For Li2CuS2 (P-4m2), the task is to locate the biaxial strain in the (001) plane that gives an in-plane stress of 0.90 GPa, with a tolerance of 0.20 GPa. The runs are done with PBE in SIESTA. We cannot choose the setting freely, because runs are possible only at -3, -1.5, +1.5 and +3 %.

Our first run is at -1.5 %. It gives -0.98 GPa. Our current result is too low. We know from physics that more stretching needs more tensile stress. This points to +3 % as the next setting, and the calculation gives 1.58 GPa. Drawing a straight line through the last two results, we expect the target near +1.8 %. We run the closest available setting, +1.5 %, and obtain 0.88 GPa. Since this lies within the tolerance, no further runs are needed. In total the search took three runs.